Target: lattice parameter a of Li2Te (antifluorite) equal to 6.246 Å ± 0.006 Å, varying the share of Te replaced by As. Method: LDA, run in GPAW. The set of permitted settings is restricted to 0, 6.25, 12.5 and 25 %.

At 12.5 % the calculation yields 6.310 Å. The value is above the target. To find which way the setting must move, a second run is made at 25 %, which gives 6.250 Å. With this result the target of 6.246 Å is reached within the tolerance, and the search stops.